# A target volume per atom among crystals of space group Cm

Using SIESTA at the LDA level, we looked for a crystal among 16 crystals of space group Cm whose volume per atom is 16.40 Å³, within 0.70 Å³, one calculation at a time.

The table lists the known mean atomic mass of every candidate.

```
candidate,mean atomic mass (u)
Cd3Te2Se,111.90
AlGa4Sb2AsP2,68.63
AlIn5As2P4,72.90
Sc2Cd3SnO8,48.13
VWMo2SO7,47.56
Cd2SeS,83.96
In3Se2S,89.08
Ga5As3P2,63.53
ReMo2SeS5,68.60
Ge2BiSb3Te8,124.31
Al2In3BAs6,71.56
Ta2PdP3F3,68.69
Ga2AsP,61.34
YAl2GaN4,33.58
AlGa3P2N2,40.76
Al5Ru3Mo3,66.00
```

For crystals of space group Cm, earlier results show that a higher mean atomic mass mostly goes with a larger volume per atom. The choice of candidate follows this.

First up is VWMo2SO7: its volume per atom comes out at 11.72 Å³.

Below the target, hence a higher mean atomic mass: Al5Ru3Mo3, with 66.00 u, gives 14.24 Å³.

A straight line through the last two results puts the target at a mean atomic mass of about 81.81 u. Of those left, Cd2SeS comes nearest (83.96 u), and it gives 25.93 Å³.

From the last two runs, a linear estimate points to a mean atomic mass of about 69.32 u. Ta2PdP3F3, with 68.69 u, is closest among the rest and yields 15.11 Å³.

Linearly, the target should lie at a mean atomic mass of about 70.51 u. The nearest remaining crystal is Al2In3BAs6 (71.56 u), which gives 23.38 Å³.

The search ends without a match. Judging by the results so far and the rule that guided the search, the crystal sought should have a mean atomic mass between 68.69 u and 71.56 u, but none of the untried candidates falls within that range. The closest result was that of Ta2PdP3F3, at 15.11 Å³.